For Al2PN (P3m1), the biaxial strain in the (0001) plane that gives a mean nearest-neighbour distance of 2.0159 Å within 0.0006 Å is determined with SevenNet-l3i5, using SevenNet 0.13.0. Runs are possible only at the following settings: -1, -0.5, 0, +0.5 and +1 %.

The search is started at -1 %, where 2.0038 Å is obtained. The value obtained so far is too low. Since stretching a crystal usually moves its atoms apart, -0.5 % was run next, and 2.0067 Å was obtained. The last two runs, joined by a straight line, point to about +1.09 %. The nearest setting that can be used is +1 %, where 2.0161 Å is found. The result is close enough to 2.0159 Å, so the search is ended. In total, three runs were made.